**Choice of share of Mn replaced by Fe for a target formation energy in LiMnAsO4 (Pnma)**

We look for the share of Mn replaced by Fe at which LiMnAsO4 (Pnma) has a formation energy of -1.7506 eV/atom, within 0.0100 eV/atom. The runs use r2SCAN in the unnamed code. The calculations are restricted to the settings 0, 25, 50, 75 and 100 %.

The search begins at 100 %, where the value is -1.6451 eV/atom. The first run, made at the end of the available range, gave too high a value. This leaves the settings on one side only. Of these, 50 % is next, and it yields -1.7508 eV/atom. The result lies within the tolerance, and the search stops here, after two runs.